**Screening crystals of space group P3m1 that contain silver by elastic constant C12**

The question for this part of the work was which of 13 crystals of space group P3m1 that contain silver reaches an elastic constant C12 of 47.27 GPa, within 6.00 GPa. We answered it with SevenNet-0 calculations in SevenNet, one candidate after another.

The formation energy of each candidate is known from earlier calculations and is listed in the table below.

| candidate | formation energy (eV/atom) |
|---|---|
| InNi2AgBi | 0.0167 |
| Ta2Cu3Ag | 0.2391 |
| AlCoAg | −0.0093 |
| Co7Ag2Sn2Bi | 0.2901 |
| AgRh2Ru | 0.2289 |
| InNiAg | 0.0137 |
| Ti2CuAg | −0.0231 |
| MgAg | −0.0864 |
| NiAg2Pt | 0.0964 |
| Al3CuAg | −0.0869 |
| ScAgS2 | −1.2310 |
| AgPt2Ru | 0.2037 |
| Zr2Cu3Ag | 0.1994 |

Since earlier work on crystals of space group P3m1 that contain silver found that a higher formation energy usually accompanies a higher elastic constant C12, the candidates were chosen with this in mind.

1. The first candidate was Co7Ag2Sn2Bi, whose elastic constant C12 came out as 136.49 GPa.
2. Since the value lay above the target, the next candidate was MgAg, which has a lower formation energy of −0.0864 eV/atom, and its calculation returned 47.47 GPa.

This is the crystal that was sought, so the search ended here after two runs.